Using GPAW 26.7.0 and r2SCAN, we search for the pressure at which CoPtW2 (Pmm2) reaches a lattice parameter a of 2.6890 Å within 0.0010 Å. Calculations are available only at the following settings: 0, 2, 4 and 8 GPa.

To start, we try 2 GPa, which gives 2.6940 Å. So far the result is too high. We know that pressure usually shortens the lattice parameters. Following that, the next run uses 4 GPa and yields 2.6884 Å. We have reached the target of 2.6890 Å within the tolerance, so we stop.